### Setting the lattice parameter c of Cd2TeSe (P-6m2) by varying the pressure

We determine the pressure at which Cd2TeSe (P-6m2) has a lattice parameter c of 6.850 Å. The tolerance is 0.007 Å. Calculations use PBE as implemented in VASP 6.6.1. Calculations are available only at 0, 1.5, 3, 4.5 and 6 GPa.

The initial setting is 0 GPa. It yields 6.933 Å. The current result is too high. It is known that pressure usually shortens the lattice parameters. This points to 3 GPa, which yields 6.848 Å. The target, 6.850 Å, is thus met within the tolerance. In total the search took two runs.